Which of 8 crystals of space group Pm-3m that contain sulfur has a longitudinal speed of sound of 3.04 km/s, within 0.06 km/s? The longitudinal speed of sound is calculated with PBE in GPAW, one candidate at a time. The following table gives the known mean atomic mass of each candidate.

| candidate | mean atomic mass (u) |
|---|---|
| Pb4SeS3 | 125 |
| Na3SI | 46 |
| Ge4Te3S | 88 |
| Sr3CaS4 | 54 |
| Pb4TeS3 | 132 |
| Ge4TeS3 | 64 |
| Ba4Se3S | 102 |
| Pb4Te3S | 155 |

For crystals of space group Pm-3m that contain sulfur, earlier results link a higher mean atomic mass to a lower longitudinal speed of sound in most cases. The choice follows this rule.

Starting with Sr3CaS4 gives a longitudinal speed of sound of 5.34 km/s.

The value lies above the target, so Pb4Te3S is chosen for its higher mean atomic mass, 155 u. It yields 3.07 km/s.

This is within the tolerance, and the search stops at this crystal after two runs.